**Tuning the lattice parameter c of BaNaLi4Si2 (Pmm2) by share of Li replaced by Ga**

This memo records a search for the share of Li replaced by Ga at which BaNaLi4Si2 (Pmm2) reaches a lattice parameter c of 6.659 Å, give or take 0.020 Å. All runs use PBE in GPAW. Only the following settings can be run: 0, 6.25, 12.5 and 25 %.

The first run, at 0 %, gives 6.316 Å. I began at one end of the available settings. The value was too low, so the only settings left to try were on one side, and I continued with 12.5 %. It gave 6.419 Å.

Since the change went the right way but fell short, the next setting is 25 %, further along. Result: 6.653 Å. The result is within tolerance of the target, so no further runs are needed. Total: three runs.

All runs from the steps above appear below in chronological order.

| share replaced (%) | c (Å) |
|---|---|
| 0 | 6.316 |
| 12.5 | 6.419 |
| 25 | 6.653 |